Finding the share of Ag replaced by Al that gives Ag (fcc) a chosen density

Using LAMMPS with EAM, we search for the share of Ag replaced by Al giving Ag (fcc) a density of 2.790 g/cm³, within 0.400 g/cm³. Any run has to use one of 0, 25, 50, 75 and 100 %.

A first run at 0 % returns 10.475 g/cm³. Starting from an extreme setting left just one direction open once the first value proved too high. Next in line is 50 %, which yields 6.689 g/cm³.

The direction was right, so we push on to 100 %, which gives 2.697 g/cm³. This lies within the tolerance of the target, so the search ends after three runs.